This search looks for the strain along [11-20] under uniaxial stress giving CoCu2Pt2 (R3m) a density of 15.158 g/cm³, with a tolerance of 0.010 g/cm³. Each run is an EAM calculation in LAMMPS 22 Jul 2025. For reference, the available settings are -3, -1.5, 0, +1.5 and +3 %, and no others.

We begin at 0 %, which gives 15.208 g/cm³. Because stretching a crystal usually lowers its density, and the current value is too high, +3 % is the setting to try next. It gives 15.120 g/cm³. Drawing a straight line through the last two points puts the target near +1.7 %. We run the nearest available setting, +1.5 %, and get 15.159 g/cm³. This meets the target of 15.158 g/cm³ to within the tolerance, and the search ends.